## Looking through films with (110) faces that contain rhodium for a given density of states near the Fermi level

Using LDA in SIESTA, we calculate the density of states near the Fermi level of 8 films with (110) faces that contain rhodium one at a time until one comes to 0.756 states/eV per atom, within 0.020 states/eV per atom.

The table below gives the mean nearest-neighbour distance for each candidate, as obtained in earlier calculations.

```
candidate	crystal structure	film	mean nearest-neighbour distance (Å)
Ti2RhRu(110)	–	9 Å, Rh at the surface	2.57
Al2PtRh(110)	P4/mmm	6.6 Å	2.54
AlRh(110)	–	8 Å, Al at the surface	2.52
AlFeRh2(110)	–	8 Å, Fe at the surface	2.50
ZrAlRh2(110)	–	8 Å, Zr at the surface	2.56
TiAlRh2(110)	–	8 Å, Ti at the surface	2.54
Fe2RhRu(110)	–	8 Å, Rh at the surface	2.48
Cu3Rh(110)	–	10 Å, Rh at the surface	2.47
```

Within films with (110) faces that contain rhodium, earlier results show the mean nearest-neighbour distances and densities of states near the Fermi level mostly moving in opposite directions, with a larger mean nearest-neighbour distance usually meaning a lower density of states near the Fermi level. This is what guides our choice.

Starting with Al2PtRh(110), we get 0.309 states/eV per atom.

Since this falls short, the next candidate should have a smaller mean nearest-neighbour distance. We take AlFeRh2(110), with 2.50 Å, and get 0.744 states/eV per atom.

Its value matches the target of 0.756 states/eV per atom within the tolerance, so this is the crystal the search was meant to find.